Among 9 crystals of space group Amm2 that contain oxygen, one with an effective electron mass of 1.120 mₑ, within 0.030 mₑ, was to be found. Candidates were calculated one at a time with PBEsol in VASP 6.6.1.

The table below gives the band gap for each candidate, as obtained in earlier calculations.

| candidate | band gap (eV) |
|---|---|
| SnPbO3 | 1.18 |
| Ca2HfSnO6 | 3.23 |
| CaZn2CdO4 | 0.80 |
| TiSnPb2O6 | 2.20 |
| Rb2KTa3B2O12 | 2.64 |
| BaSrZn2S2O2 | 2.22 |
| TaGe2BiO6 | 2.10 |
| KYZr2O6 | 3.66 |
| Li4TeSeO8 | 2.46 |

The candidates were chosen with the help of earlier results for crystals of space group Amm2 that contain oxygen, in which a larger band gap mostly goes together with a larger effective electron mass.

The search was started with Rb2KTa3B2O12, which gave 0.535 mₑ.

To bring the result up, KYZr2O6 was taken next, as its band gap of 3.66 eV is larger. It gave 1.140 mₑ.

This lies within the tolerance, and the search was stopped after two runs, with this crystal as the result.